This section searches 15 crystals that contain silicon for a minimum direct gap of 2.2 eV within 0.2 eV. Each candidate is calculated in turn with r2SCAN+rVV10 in VASP 6.6.1.

For each candidate, the volume per atom is already known from earlier calculations:

\begin{tabular}{lrr}
\hline
candidate & structure & volume per atom (Å³) \\
\hline
SiTe & Cmc2\_1 & 28.72 \\
SiSe2 & Ibam & 27.92 \\
Si5Sn & P2\_1/m & 22.14 \\
Si3Ge4Sn & P-43m & 22.92 \\
Si3Ge4Sn & R3m & 22.97 \\
SiGe3 & Imm2 & 21.83 \\
SiSn & zinc blende & 27.14 \\
TiSiO4 & F-43m & 20.47 \\
ZnCuAgSiSe4 & I-4 & 22.33 \\
SiGeSnO6 & P2 & 17.19 \\
SiS2 & CdI2 type & 18.26 \\
SiC7 & P-43m & 6.84 \\
AlSiTe & R-3m & 27.15 \\
SiGe2 & P3m1 & 21.64 \\
Mg2SiGeO6 & R3 & 9.18 \\
\hline
\end{tabular}

Earlier results establish a rule that holds for crystals that contain silicon: as the volume per atom rises, the minimum direct gap mostly falls. This rule steers the search.

We calculate SiGe3 first and obtain 0.4 eV.

Since the result is too low, the next candidate has a smaller volume per atom. We choose SiGeSnO6 (17.19 Å³) and obtain 3.6 eV.

The last two results, joined by a straight line, point to a volume per atom of about 19.22 Å³. Among the candidates left, SiS2 with 18.26 Å³ is nearest, and its result is 2.3 eV.

The result matches the target within the tolerance, which identifies this crystal as the one sought.